Search over pressure for a target lattice parameter c of MoB (I4_1/amd)

The question addressed is at which pressure the lattice parameter c of MoB (I4_1/amd) reaches 16.87 Å, within 0.01 Å. This is answered by PBEsol calculations in VASP 6.6.1. Calculations can be carried out only at the following settings: 0, 2, 4 and 6 GPa.

A first run was made at 6 GPa, giving 16.80 Å. It is known that pressure usually shortens the lattice parameters. As the current value is too low, 2 GPa is chosen for the next run, and a value of 16.87 Å is obtained. The result lies within the tolerance of the target, and no further runs are made. In total, two runs were required.